Search over biaxial strain in the (0001) plane for a prescribed minimum direct gap of AlGaSbAs (P3m1)

At which biaxial strain in the (0001) plane does the minimum direct gap of AlGaSbAs (P3m1) come to 0.36 eV within 0.01 eV? This was determined from a series of PBEsol calculations performed with VASP. Runs are available at -2, -1, 0 and +1 % and at no other settings.

A calculation at 0 % gives a value of 0.25 eV. As the result lies below the target and one point alone does not show which way to proceed, we tried -2 % next, obtaining 0.36 eV. As this falls within the tolerance, the search stops, having taken two runs in total.